The question was which of 11 crystals that contain tin has a band gap of 2.0 eV, within 0.1 eV. The band gap had to be calculated with PBEsol in ABINIT for one candidate at a time. The table below lists the mean nearest-neighbour distance of each candidate, as known from earlier calculations.

| candidate | mean nearest-neighbour distance (Å) |
|---|---|
| SrSnO3 (cubic perovskite) | 2.20 |
| BaSn2PbO6 (Amm2) | 2.17 |
| SnSb (rock salt) | 3.05 |
| Mg4Cu4Sn3Sb (P-43m) | 2.66 |
| SrMoSnO6 (P312) | 2.01 |
| Ba2SnPbO6 (P4/mmm) | 2.25 |
| SiSn (zinc blende) | 2.60 |
| Ca2TiSnO6 (Pmm2) | 2.01 |
| Si2GeSn (Pmm2) | 2.45 |
| SiSn3C4 (P-43m) | 2.02 |
| BeSnAs2 (I-42d) | 2.35 |

Earlier results for crystals that contain tin show that those with a larger mean nearest-neighbour distance mostly have a smaller band gap. I used this to guide the choice of candidates. Starting with SiSn3C4, I obtained a band gap of 1.6 eV. That is too low, so I took a crystal with a smaller mean nearest-neighbour distance next: SrMoSnO6, with a mean nearest-neighbour distance of 2.01 Å. It gave 2.0 eV. The search can stop here, as this crystal matches the target value, 2.0 eV.